Using GPAW and PBEsol, we sought the biaxial strain in the (001) plane at which the volume per atom of Li2CuSb (F-43m) comes to 15.23 Å³, with a tolerance of 0.02 Å³. Runs are available only at -1, 0, +1 and +2 %.

First result: 15.36 Å³, at 0 %.

The current value is too high. Stretching a crystal usually gives it more volume, so −1 % is the next choice, and it gives 15.23 Å³. The target, 15.23 Å³, is met within tolerance, and the search ends.